Finding the thickness of a film with (110) faces at which CdS (zinc blende) reaches a set band gap

I want the thickness of a film with (110) faces that brings the band gap of CdS (zinc blende) to 1.673 eV, within 0.020 eV, and I find it through LDA calculations in GPAW with local orbitals. For the structures, I used the result of a relaxation with PBEsol done before these runs. Runs are possible at 6.2, 8.3, 10.3 and 12.4 Å, and at no settings outside this list.

The run at 8.3 Å comes first and gives 1.585 eV. That is too low, and one run does not tell me which way to go, so I make a second run at 6.2 Å. It gives 1.683 eV. With that, the target is met and no further runs are needed.